## Finding the biaxial strain in the (0001) plane that gives Sc4InN5 (R-3m) its wanted volume per atom

Which biaxial strain in the (0001) plane gives Sc4InN5 (R-3m) a volume per atom of 11.510 Å³, within 0.020 Å³, is the question here, and calculations with PET-MAD-S 1.6+D3(BJ) in UPET settle it. Runs are available at 0, +0.8, +1.6 and +2.4 % and at no other settings.

The search starts at 0 %, where the result is 11.371 Å³. The current result is too low, and stretching a crystal usually gives it more volume. The next run therefore uses +1.6 % and yields 11.656 Å³.

A straight line through the last two runs reaches the target at about +0.78 %. The nearest available setting is +0.8 %, and it gives 11.513 Å³. With this result inside the tolerance, the search concludes.